Among 13 crystals of space group P3m1 that contain nitrogen, one with a minimum direct gap of 3.38 eV (tolerance 0.10 eV) is sought. The minimum direct gap is calculated candidate by candidate using PBEsol in GPAW 26.7.0. The geometries come from an earlier relaxation with PBE. The candidates are listed below with their mean atomic mass, which is already known.

```
candidate   mean atomic mass (u)
GaAl3N4                     25.8
TiCdSbN                     74.0
Al7GaN8                     23.2
Y2GaN3                      48.3
AlBN2                       16.5
Al3GaB2N6                   21.4
Sc3Al2BN6                   23.6
Al2Ga3InN6                  38.5
AlInBN3                     32.4
YAl4BN6                     24.3
Y3Al2BN6                    34.6
GaSbN2                      54.9
ScGa2B3N6                   25.1
```

In earlier results for crystals of space group P3m1 that contain nitrogen, those with a higher mean atomic mass have mostly had a smaller minimum direct gap. This trend, which holds for crystals of space group P3m1 that contain nitrogen, is used to guide the choice.

The first candidate is Y3Al2BN6, with a minimum direct gap of 1.89 eV. The value is below the target. The next candidate has a lower mean atomic mass: AlBN2, at 16.5 u, which gives 4.75 eV. The last two results, joined by a straight line, reach the target at a mean atomic mass of approximately 25.2 u. The next candidate is therefore ScGa2B3N6 (25.1 u), giving 2.41 eV. On a linear estimate, the target corresponds to a mean atomic mass near 21.5 u. Among the remaining crystals Al3GaB2N6 is closest, at 21.4 u, and its result is 3.37 eV. That matches the target of 3.38 eV, and the search stops after four runs.